Which of these 8 crystals of space group R3m that contain sulfur has a maximum atomic spin moment of 4.16 μB, to within 0.09 μB? We work through them one at a time with rev-vdW-DF2 in VASP.

Earlier calculations give the volume per atom for each candidate, as listed below.

| candidate | volume per atom (Å³) |
|---|---|
| FeSnS3 | 18.7 |
| MnGa2S4 | 20.3 |
| MnSnS3 | 20.1 |
| MnPtTeS | 21.5 |
| FeAuSO | 14.7 |
| CrPtTeS | 22.0 |
| MnBi2Te2S2 | 27.1 |
| MnNiS2 | 16.9 |

A useful guide for crystals of space group R3m that contain sulfur: in earlier results, a larger volume per atom mostly came with a larger maximum atomic spin moment. We choose candidates with this in mind.

We start with FeAuSO, which gives 1.70 μB. The result is below the target. We move to a larger volume per atom and pick CrPtTeS (22.0 Å³), which gives 2.56 μB. That is too low, so next we take a crystal with a larger volume per atom: MnBi2Te2S2, whose volume per atom is 27.1 Å³. It gives 4.21 μB. This is within the tolerance, so the search ends with this crystal after three runs.